This report covers a search for the pressure that gives PtRu (WC type) a change in volume per atom of -1.4 % within 0.1 %, based on PET-MAD-S 1.6 calculations in UPET. The search is confined to 2, 4, 6 and 8 GPa, since runs are possible at these settings only.

The first run, at 6 GPa, gives -2.0 %. This is too low, and the direction is not yet known. A second run at 8 GPa gives -2.6 %.

Fitting a straight line to the last two results puts the target near 4.0 GPa. A run at 4 GPa, the nearest available setting, yields -1.4 %. This is within tolerance of the target, and the search ends.